To find a crystal among 16 crystals of space group Imma whose band gap is 6.2 eV, within 0.1 eV, we run LDA calculations in GPAW for one candidate at a time. These calculations start from structures previously relaxed with PBE. The candidates and their known mean atomic mass are these:

```
candidate,mean atomic mass (u)
MgAlInS4,42.0
Si2Sn,58.3
GeSnBi2O7,65.6
ZrVZn,69.2
CrAlCdS4,45.7
Ag2IBr,105.6
Pb2SeS,131.4
SrSnO3,50.9
Ge2Sn,88.0
SnPbO2,89.5
Sn,118.7
MgF2,20.8
BaZn2,89.4
TiSnS4,49.1
Y2ZrHfO7,50.9
MgZnSiO4,26.0
```

Since earlier results for crystals of space group Imma show that a higher mean atomic mass mostly goes with a smaller band gap, this trend serves as a guide in the search.

1. We begin with BaZn2, which gives 0.0 eV.
2. This is too low, so we turn to a crystal with a lower mean atomic mass: MgF2, with 20.8 u. It gives 6.1 eV.

The result for MgF2, 6.1 eV, is within the tolerance, so the search ends here after two runs.